### Which biaxial strain in the (0001) plane gives GaIn3Te2Se2 (P3m1) the wanted in-plane stress

The task is to find the biaxial strain in the (0001) plane that gives GaIn3Te2Se2 (P3m1) an in-plane stress of 0.545 GPa within 0.070 GPa. Each run is a PBE+D3(BJ) calculation in VASP 6.6.1. Calculations can only be done at -1, -0.5, +0.5 and +1 %.

Starting at +1 %, the result is 0.673 GPa. So far the value is too high. The next setting follows from the fact that more stretching needs more tensile stress, which points to -0.5 %. Its result is -0.384 GPa. The target is bracketed by -0.5 % and +1 %. A run at +0.5 %, in between, gives 0.339 GPa. Settings +0.5 % and +1 % are neighbours, and their results enclose 0.545 GPa. Neither is close enough. The nearest result is 0.673 GPa, from +1 %. Drawing a straight line between the two, the target would be reached near +0.81 %.